For MgTe (wurtzite), the biaxial strain in the (0001) plane is sought at which the in-plane stress equals -1.80 GPa within 0.20 GPa. The search uses r2SCAN+D3(BJ) as implemented in VASP 6.6.1. It should be borne in mind that the workflow permits runs at -2.4, -1.2, +1.2 and +2.4 % alone.

Run one is made at -1.2 % and gives -0.84 GPa. The value so far is too high. Since more stretching needs more tensile stress, the next setting lies on the side this indicates, and -2.4 % gives -1.71 GPa. With this the target of -1.80 GPa is met to within tolerance, and no further runs are needed.